The aim is to find the biaxial strain in the (001) plane that brings the volume per atom of WMoSi3Ge (Cm) to 14.63 Å³ within 0.03 Å³, using PBE calculations performed in SIESTA 5.4.2. The available runs are restricted to the settings 0, +1, +2 and +3 %.

The first run, at 0 %, gives 14.20 Å³. It is known that stretching a crystal usually gives it more volume. With the present value too low, the appropriate next setting is +1 %, and it gives 14.42 Å³. Drawing a straight line through the two most recent results gives about +2.0 % for the target. The run at +2 %, the nearest available setting, gives 14.64 Å³. The result agrees with the target of 14.63 Å³ within the tolerance, so no further run is needed.